Calculations with PBEsol in SIESTA were run on one candidate at a time to find which of 8 crystals that contain manganese had a formation energy of -1.30 eV/atom, within 0.07 eV/atom. The table below gives the known mean atomic mass of each candidate.

```
candidate	mean atomic mass (u)
Mn2In8CuAu (P422)	107
Mn3CdGe2 (P6/mmm)	70
MnCr2O4 (spinel)	32
ZrMn2 (P6_3/mmc)	67
Mn4ZnCuO8 (F-43m)	34
MnNi2Pd (I-4m2)	70
MnFe2Ni7Pd2 (P4mm)	66
SrMnSi (P4/nmm)	57
```

The choice was guided by earlier results for crystals that contain manganese: in most of them, a higher mean atomic mass came with a higher formation energy.

1. For the first candidate, MnNi2Pd, the calculated formation energy was -0.03 eV/atom.
2. The result was above the target, so the next candidate had a lower mean atomic mass. This was MnCr2O4 (32 u), which gave -1.94 eV/atom.
3. Being too low, the value called for a crystal with a higher mean atomic mass. SrMnSi, at 57 u, was chosen and gave -0.35 eV/atom.
4. A straight line through the last two results put the target at a mean atomic mass of about 42 u. Of the remaining candidates, Mn4ZnCuO8 came nearest, with 34 u, and it gave -1.71 eV/atom.

Outcome of the search: no match. Following the results and the rule used to choose candidates, the mean atomic mass of the wanted crystal was expected to lie between 34 u and 57 u. No untried candidate was in that window. The closest value, -1.71 eV/atom, came from Mn4ZnCuO8.